The task is to find, among 12 crystals that contain strontium, a crystal whose maximum zone-centre phonon frequency without LO shift is 171.78 cm⁻¹, with a tolerance of 20.00 cm⁻¹. Each candidate is calculated in turn using SevenNet-0 in SevenNet. Previous calculations provide the mean nearest-neighbour distance of each candidate, and the table below gathers them together.

| candidate | structure | mean nearest-neighbour distance (Å) |
|---|---|---|
| K2Sr2Si2O7 | P-3 | 1.9100 |
| SrZr2PbO6 | P4mm | 2.1743 |
| BaSrRu2O6 | Imm2 | 2.1367 |
| SrHfAl2O6 | I-42m | 1.9941 |
| Sr2GeTe3 | P-3m1 | 3.2149 |
| Sr2HfO4 | I4/mmm | 2.1731 |
| Sr2HfTiO6 | I4/m | 2.1249 |
| SrTi2PbO6 | Pmm2 | 1.9980 |
| SrGe2O5 | P-1 | 1.8853 |
| Sr2ZrIrO6 | P4/mmm | 2.1920 |
| SrZrC4 | C2/m | 1.6882 |
| Sr4IrSbO8 | C2/m | 2.1466 |

Within crystals that contain strontium, earlier calculations suggest that a larger mean nearest-neighbour distance usually comes with a lower maximum zone-centre phonon frequency without LO shift. That tendency guides which candidate is tried next.

Starting with SrZr2PbO6, we obtain a maximum zone-centre phonon frequency without LO shift of 746.43 cm⁻¹.

The result is above the target. We therefore move to a larger mean nearest-neighbour distance and take Sr2GeTe3 (3.2149 Å), which gives 157.92 cm⁻¹.

This is the crystal that was sought, so the search stops after two runs.